# Finding the biaxial strain in the (100) plane that gives NbCr2WN2 (P4/nmm) a chosen volume per atom

For NbCr2WN2 (P4/nmm), the question is which biaxial strain in the (100) plane gives a volume per atom of 10.858 Å³ within 0.020 Å³. It is answered with MACE-MPA-0 calculations, run in MACE 0.3.16. For this question the available settings are -1.5, -0.75, 0, +0.75 and +1.5 %. No other values can be computed.

A first run is made at 0 %. It gives 10.978 Å³. It is known that stretching a crystal usually gives it more volume. As the value obtained so far is too high, the search moves to -1.5 %, and the result there is 10.809 Å³. The last two results, joined by a straight line, reach the target at about -1.07 %. A run at -0.75 %, the nearest setting, gives 10.891 Å³. The search ends without a match. The target, 10.858 Å³, lies between the results of the neighbouring settings -1.5 % and -0.75 %, and both miss it by more than the tolerance. The nearest is -0.75 % at 10.891 Å³, and linear interpolation places the target near -1.05 %.